Finding the strain along [100] under uniaxial stress that gives Si3Ge3Sn2 (Cm) a chosen uniaxial stress

Which strain along [100] under uniaxial stress gives Si3Ge3Sn2 (Cm) a uniaxial stress of -1.05 GPa? We accept any result within 0.20 GPa. To find out, we run GFN1-xTB calculations in tblite. Only the following settings can be chosen for a run: -2, -1, +1 and +2 %.

First we try +2 %. We obtain 1.96 GPa. The current value is too high. Here the physics helps, since more stretching needs more tensile stress. The next setting is therefore +1 %. It gives 1.00 GPa. Draw a straight line through the last two runs. It reaches the target at about -1.1 %. The nearest available setting is -1 %, which gives -1.03 GPa. This value lies within the tolerance. The search ends after three runs.